Ga3InSe2S2 (P3m1): setting the volume per atom with the biaxial strain in the (0001) plane

At what biaxial strain in the (0001) plane does the volume per atom of Ga3InSe2S2 (P3m1) come to 25.2 Å³, within 0.1 Å³? Calculations with PET-OMat-S+D3(BJ) in UPET answer this. The available settings are limited to 0, +1, +2 and +3 %.

Our first try is at +1 %, which gives 24.5 Å³.

Our current value is too low, and stretching a crystal usually gives it more volume. The search therefore moves to +3 %, which gives 25.2 Å³. This is close enough to the target, and no further runs are needed.